### Finding the biaxial strain in the (001) plane that gives LaLuAl2O6 (I-42m) the required minimum direct gap

To find the biaxial strain in the (001) plane that gives LaLuAl2O6 (I-42m) a minimum direct gap of 4.052 eV (within 0.010 eV), we ran a series of PBE calculations in CP2K. Keep in mind that the geometries come from an earlier relaxation with r2SCAN. Only the settings 0, +1, +2 and +3 % can be used here, so any value in between has to be judged from these runs.

Starting at 0 %, we obtain 3.791 eV. Starting from an extreme setting, the first result was too low. Settings on that side are exhausted by definition, so we move inward to +2 %. The result there is 3.964 eV.

The last two runs suggest, by a straight line, a setting of about +3.0 %. At +3 %, the closest available, the result is 4.046 eV. That meets the target within the tolerance, which ends the search after three runs.